At which pressure does the lattice parameter a of Ni4Si3Ge (P2_1) reach 5.191 Å, within 0.003 Å? Calculations with r2SCAN in VASP 6.6.1 answer this. Calculations can only be carried out at the following settings: 0, 2, 4, 6 and 8 GPa.

We start at 0 GPa. The result is 5.209 Å.

The value so far is too high. Since pressure usually shortens the lattice parameters, the next setting to try is 2 GPa, which gives 5.192 Å.

That result is close enough to 5.191 Å, and the search stops after two runs.